Searching crystals that contain yttrium for a wanted band gap

This search goes through 12 crystals that contain yttrium to find a band gap of 4.51 eV, within 0.20 eV. We calculate the band gap with SCAN in VASP for one crystal at a time. The following table collects the mean nearest-neighbour distance of the candidates, as earlier calculations give it.

| candidate | structure | mean nearest-neighbour distance (Å) |
|---|---|---|
| La2YTaO7 | Cmmm | 2.14 |
| YGa2InN4 | I-4 | 2.03 |
| Y2AlInN4 | P-4m2 | 2.12 |
| Y2AsP | P4/mmm | 2.87 |
| YAlN2 | R-3m | 2.20 |
| YRuBi | half-Heusler | 2.86 |
| YPt3 | Cu3Au type | 2.87 |
| YScAlInO6 | R3 | 2.00 |
| YCo2Ge2 | I4/mmm | 2.45 |
| YAl2Si2 | P-3m1 | 2.58 |
| LaLuY2O6 | Pm | 2.26 |
| YSc3AlN5 | Cm | 2.14 |

Earlier results for crystals that contain yttrium show that those with a larger mean nearest-neighbour distance mostly have a smaller band gap, and this guides the choice of the next candidate. The search starts with YSc3AlN5, whose band gap comes out as 0.80 eV. Since the value is too low, we choose YScAlInO6, with a smaller mean nearest-neighbour distance of 2.00 Å. The calculation gives 4.45 eV. So the search ends here, with the crystal it looks for.